Question for this entry: which of the 11 crystals of space group I4/mmm reaches a Young's modulus of 118 GPa (within 10 GPa)? Each candidate gets its own MACE-MPA-0 calculation in MACE 0.3.16.

From earlier calculations I already have the mean nearest-neighbour distance of each candidate:

```
candidate      mean nearest-neighbour distance (Å)
FeNi2Pd                                     2.5994
Fe2Au3                                      2.7440
Sc2CuO4                                     2.0211
Sr4HfTiNb2O12                               2.1793
Nb2Se5                                      2.4688
Ag4Hg4Pd                                    2.8846
Sr4As2O                                     2.7484
Hf2MoN3                                     2.2033
K5Sr2Bi3                                    3.6213
In4Ag3                                      3.0470
TiNb2CN2                                    2.1310
```

I go by a trend among crystals of space group I4/mmm: a larger mean nearest-neighbour distance usually comes with a lower Young's modulus.

The first candidate is Hf2MoN3, and its Young's modulus comes out as 296 GPa.

Too high. I moved to In4Ag3, whose mean nearest-neighbour distance is larger (3.0470 Å), and got 17 GPa.

The last two results point, along a straight line, to a mean nearest-neighbour distance near 2.7416 Å. I ran Fe2Au3, whose mean nearest-neighbour distance is 2.7440 Å, and got 113 GPa.

Close enough to 118 GPa. This is the one.